Which thickness of a film with (010) faces puts the mean nearest-neighbour distance of TaNb (Cmmm) at 2.690 Å, allowing 0.007 Å either way? Runs with SevenNet-0 in SevenNet provide the answer. Runs were possible at a fixed set of values, namely 4.6, 9.3, 13.9 and 18.6 Å.

The first run, at 18.6 Å, gives 2.822 Å. The first result, from an end of the range, was too high. All remaining settings lie on one side of it. The next choice is 9.3 Å. That run returns 2.784 Å. Right direction, not far enough. The search continues at 4.6 Å, which yields 2.686 Å. The value at 4.6 Å is 2.686 Å, close enough to 2.690 Å. The whole search needed three runs.